We're looking among 10 crystals that contain hafnium for one with a band gap of 2.3 eV, give or take 0.1 eV. Each candidate is calculated with r2SCAN in VASP, one after the other. We took the structures as relaxed with PBEsol and then ran the calculations on them.

The mean atomic mass of every candidate is known in advance, so here it is.

| candidate | structure | mean atomic mass (u) |
|---|---|---|
| Hf2TiVO8 | P2 | 49 |
| MgHfTiO5 | Amm2 | 41 |
| Sr2ZrHfO6 | Pmm2 | 54 |
| Hf2TiO6 | P-3m1 | 56 |
| Hf3Ti3C4 | P3m1 | 73 |
| HfSn3O8 | Pmmm | 55 |
| ZrHf2CN2 | P-3m1 | 81 |
| HfNbCN | P-6m2 | 74 |
| Hf2NbW2N5 | Cm | 89 |
| Hf3SnO8 | Pmmm | 65 |

Among crystals that contain hafnium, a higher mean atomic mass has mostly gone with a smaller band gap in earlier results, so we can use the mean atomic mass as a guide.

1. Let's begin with ZrHf2CN2. Its band gap is 0.0 eV.
2. Since that's too low, we look for a lower mean atomic mass. For Hf2TiO6 the mean atomic mass is 56 u, and the result is 2.3 eV.

That is within the tolerance, so this crystal is the one we were looking for, found after two runs.